This search looks for the biaxial strain in the (001) plane that brings the volume per atom of BaSn2PbO6 (P4/mmm) to 14.54 Å³ within 0.03 Å³, using SevenNet 0.13.0 with SevenNet-0. Calculations are possible at -1.6, -0.8, 0, +0.8 and +1.6 %, and at no other settings.

We start at +1.6 % and get 14.70 Å³. We know that stretching a crystal usually gives it more volume. With the current value too high, the workflow steps to 0 % and obtains 14.38 Å³. Going by a straight line through the two latest results, the target should be at roughly +0.80 %. So we take +0.8 %, the nearest available, and obtain 14.53 Å³. The result falls within the tolerance, which completes the search.